Biaxial strain in the (0001) plane and the mean nearest-neighbour distance of AlBSb2 (R3m)

At which biaxial strain in the (0001) plane does the mean nearest-neighbour distance of AlBSb2 (R3m) reach 2.386 Å, within 0.001 Å? Calculations with r2SCAN in the unnamed code answer this. We can compute results at -1, -0.5, 0, +0.5 and +1 %, and at no other setting.

We start at 0 %. The result is 2.394 Å.

The value so far is too high. It is known that stretching a crystal usually moves its atoms apart. The next run therefore used -0.5 % and gave 2.390 Å.

The last two runs suggest, on a straight line, about -1.00 %. So the next run is at -1 %, the nearest setting. It gives 2.385 Å.

This matches the target within the tolerance, so the search ends after three runs.